The aim is to determine the biaxial strain in its plane for which P (single layer) attains a mean nearest-neighbour distance of 2.235 Å, within a tolerance of 0.002 Å. The calculations are carried out in GPAW 26.7.0 with PBE. Calculations are available only at the following settings: -1.6, -0.8, 0, +0.8 and +1.6 %.

At 0 %, the initial calculation yields 2.228 Å. So far the result is too low. It is known that stretching a crystal usually moves its atoms apart. The search therefore moves to +1.6 %, which yields 2.244 Å.

A straight line through the last two runs reaches the target at about +0.70 %. The nearest available setting is +0.8 %, which gives 2.236 Å. This is close enough to the target of 2.235 Å to satisfy the tolerance. The search therefore ends, having required three runs.